The task is to find which of 12 crystals that contain germanium has a longitudinal speed of sound of 4.1 km/s, to within 0.1 km/s. The longitudinal speed of sound is calculated for one candidate at a time with PET-OMat-S in UPET 0.3.1. Earlier calculations give the following values of volume per atom for the candidates.

```
candidate            volume per atom (Å³)
LaCdGe (P-6m2)                       26.1
ZrWSi2Ge2 (Amm2)                     15.9
MgGeN2 (I-42d)                       12.1
Pt8Si3Ge (Pm)                        15.3
Si2GeSn5 (I-42m)                     30.5
Co3Ni4Ge4 (P3m1)                     12.4
ZrWSi2Ge2 (C2)                       15.9
Ge4Sn3S7 (C2/m)                      22.3
Sc4Au4GeSn3 (P-43m)                  22.5
AlNi4Ge3 (Im-3m)                     12.7
Zn2CuAuGe2 (R3m)                     17.8
Al2Co4Si3Ge (Cm)                     12.8
```

For crystals that contain germanium, previous results indicate that the longitudinal speed of sound is mostly lower where the volume per atom is larger. The choice of the next candidate follows this trend.

We began with AlNi4Ge3, which gives 4.5 km/s. Being too high, this points towards a larger volume per atom. The candidate ZrWSi2Ge2 (Amm2), with a volume per atom of 15.9 Å³, gives 5.6 km/s. The result for ZrWSi2Ge2 (Amm2) moved away from the target, contrary to the rule of thumb, so the volume per atom is not the only factor at work. Since the value is too high, the search moves to a larger volume per atom and takes Sc4Au4GeSn3 (22.5 Å³), which yields 4.1 km/s. This crystal meets the requirement, and no further candidates need checking.